Using UPET with PET-OMat-S, minimum optical phonon frequency is calculated candidate by candidate to find which of 14 crystals with the antifluorite structure reaches 357.9 cm⁻¹ within 7.0 cm⁻¹.

For each candidate, the mean nearest-neighbour distance from earlier calculations is shown below.

```
candidate,mean nearest-neighbour distance (Å)
Ti2Co,2.5067
Pt2Si,2.4822
Pt2P,2.4941
Mg2C,2.3654
In2Ge,2.9784
Mg2Ge,2.7759
In2Sn,3.1517
Al2Mo,2.6309
Hf2Ni,2.6827
Mg2Pt,2.7207
In2Si,2.9377
Zn2Ge,2.6198
In2Pb,3.2191
Al2Rh,2.5419
```

The choice of candidates relies on a trend from earlier results for crystals with the antifluorite structure: a larger mean nearest-neighbour distance mostly goes with a lower minimum optical phonon frequency.

1. We begin with Pt2Si, obtaining 155.7 cm⁻¹.
2. Since the value is too low, Mg2C is tried next, having a smaller mean nearest-neighbour distance of 2.3654 Å. It yields 362.4 cm⁻¹.

Since this agrees with the target of 357.9 cm⁻¹, the search ends with this crystal.